At which pressure does the lattice parameter a of BaSrPt2O6 (P-6m2) reach 5.54 Å, within 0.01 Å? We answered this with calculations using MACE-MPA-0+D3(BJ) in MACE 0.3.16. The available runs are restricted to 0, 2.5, 5 and 7.5 GPa, and intermediate settings were not computed.

A first calculation at 7.5 GPa yields 5.45 Å.

So far the result is too low. Because pressure usually shortens the lattice parameters, the search continued with 5 GPa and obtained 5.49 Å.

The last two runs, joined by a straight line, suggest roughly 1.9 GPa, and the nearest setting we could use, 2.5 GPa, yields 5.54 Å.

The result falls within the tolerance, so no further runs are needed. In total the search took three runs.

Taken together, the runs described above are shown in the table below in the sequence in which they were done.

| pressure (GPa) | a (Å) |
|---|---|
| 7.5 | 5.45 |
| 5 | 5.49 |
| 2.5 | 5.54 |